Aim of this experiment: find the biaxial strain in the (11-20) plane that brings the Fermi velocity of GdYTe2 (P-6m2) to 1.554 ×10⁵ m/s (tolerance 0.020 ×10⁵ m/s). Method: PBEsol, as implemented in VASP 6.6.1. No settings other than -1.2, 0, +1.2 and +2.4 % can be used for a run.

Run 1 is made at 0 %. Result: 1.799 ×10⁵ m/s. That is too high. With one run we cannot tell which way to go, so a second run is made at +2.4 %. It gives 1.544 ×10⁵ m/s. That is close enough to the target, and no further run is needed. By interpolation between the runs, the setting for exactly 1.554 ×10⁵ m/s is about +2.31 %.